### Finding a crystal with a set mean nearest-neighbour distance among crystals of four elements

Which of 11 crystals of four elements has a mean nearest-neighbour distance of 1.92 Å, within 0.03 Å? We calculate the mean nearest-neighbour distance one candidate at a time with WC in SIESTA.

Here are the candidates with their known mean atomic masses:

```
candidate   structure  mean atomic mass (u)
Li2LuYF8          I-4                    36
HfTiSi2O8       I-4m2                    34
Zr2Nb2VN5         R3m                    49
AlAgPtRu2        I4mm                   106
Ti2GeSnO8        Cmm2                    35
LuScBiSb          R3m                   138
Ga5InSb3P3         Cm                    77
GaInCu2O4       P-3m1                    47
HfTaNbN3         P3m1                    82
AlIn3P3N         P3m1                    60
BaSrTi2O6        I4mm                    42
```

Among crystals of four elements, a higher mean atomic mass has mostly gone with a larger mean nearest-neighbour distance in earlier results, and this guides which candidate we try.

The first candidate is HfTiSi2O8, with a mean nearest-neighbour distance of 1.70 Å. That's too low, so next is a crystal with a higher mean atomic mass: Zr2Nb2VN5, at 49 u. It gives 2.19 Å. Following a straight line through the last two points, we look for a mean atomic mass near 41 u. That leads to BaSrTi2O6 (42 u), with a result of 2.09 Å. That result is too high, so a crystal with a lower mean atomic mass comes next: Ti2GeSnO8, whose mean atomic mass is 35 u. It gives 1.94 Å. At 1.94 Å, the result for Ti2GeSnO8 meets the target of 1.92 Å. In total we needed four runs.